The biaxial strain in the (010) plane is sought at which the density of LaZn2 (Imma) comes to 7.190 g/cm³, to within 0.010 g/cm³. Runs use PBEsol with VASP 6.6.1. Calculations are available only at -1.5, -0.75, 0, +0.75 and +1.5 %.

The search begins at +1.5 % with a result of 6.942 g/cm³. The value so far is too low. Since stretching a crystal usually lowers its density, the next run uses +0.75 %, which gives 6.999 g/cm³. Drawing a straight line through the last two runs puts the target near -1.76 %. The closest available setting is -1.5 %, which gives 7.188 g/cm³. The result lies within the tolerance, and the search stops here.